Candidate selection for a required maximum zone-centre phonon frequency without LO shift among crystals that contain gallium

We require a crystal, from 14 crystals that contain gallium, whose maximum zone-centre phonon frequency without LO shift is 377.9 cm⁻¹ (tolerance 20.0 cm⁻¹). Each candidate is calculated in turn with the unnamed plane-wave code at the PBEsol level.

The mean nearest-neighbour distance of each candidate is known from earlier calculations and is listed below.

```
candidate,mean nearest-neighbour distance (Å)
ScAl2GaO6 (I-42m),1.8938
GaCu3N (Pm-3m),2.1202
GaAs (NiAs type),2.6623
Ga4Ru3 (C2/m),2.5139
Hf2GaC (P6_3/mmc),2.4173
Ga7Sb3As4 (R3m),2.4985
Al2GaAs3 (P3m1),2.4540
Ga4SiSnO10 (Amm2),1.8705
Lu2AlGaO6 (R3),1.9929
AlGaSbAs (R3m),2.5060
Al3Ga2AsP4 (R3m),2.3717
AlGa2AsN2 (P3m1),2.0098
Sc3GaP4 (Cm),2.4552
AlGa2P3 (P3m1),2.3570
```

Earlier results for crystals that contain gallium show that those with a larger mean nearest-neighbour distance mostly have a lower maximum zone-centre phonon frequency without LO shift. This guides the choice of candidates. The first calculation, for GaAs, yields 158.5 cm⁻¹. This is below the target, so a crystal with a smaller mean nearest-neighbour distance was chosen next: Hf2GaC, whose mean nearest-neighbour distance is 2.4173 Å. It gives 610.7 cm⁻¹. The last two results, joined by a straight line, point to a mean nearest-neighbour distance of about 2.5434 Å. Ga4Ru3, with 2.5139 Å, is the closest remaining candidate and gives 267.9 cm⁻¹. From the last two results, a linear estimate puts the target at a mean nearest-neighbour distance of roughly 2.4829 Å. Among those left, Ga7Sb3As4 is nearest with 2.4985 Å. It yielded 255.4 cm⁻¹. Contrary to the rule of thumb, Ga7Sb3As4 took the value further from the target, which shows that more than the mean nearest-neighbour distance is involved. Next comes Al2GaAs3, chosen for its smaller mean nearest-neighbour distance of 2.4540 Å because the last result was too low, and it yields 369.1 cm⁻¹. The result lies within tolerance of the target of 377.9 cm⁻¹, so the search closes with this crystal.